### Which of the crystals of space group P6_3/mmc that contain platinum has the bulk modulus we need

The question was which of these 10 crystals of space group P6_3/mmc that contain platinum reaches a bulk modulus of 127 GPa, give or take 4 GPa. I worked through them one by one with PBEsol in the unnamed plane-wave code. From earlier calculations, the formation energy of each candidate is already known:

```
candidate  formation energy (eV/atom)
NbPt3                         −0.6728
Mg2PtSn                       −0.5773
PaPt3                         −1.0071
MnPtGe                        −0.2711
Ag3Pt                          0.0289
Zn3Pt2                        −0.2315
Nb2Al3Pt                      −0.6891
Ta2Al3Pt                      −0.6226
ThPt3                         −1.0613
Pt2Sn3                        −0.5357
```

For crystals of space group P6_3/mmc that contain platinum, previous results suggest that a higher formation energy tends to mean a lower bulk modulus, and I picked candidates accordingly. First up was Ta2Al3Pt, at 190 GPa. Too high. Next I took Zn3Pt2, whose formation energy is higher (−0.2315 eV/atom), and got 125 GPa. So the answer is Zn3Pt2, with 125 GPa. I needed two runs to get there.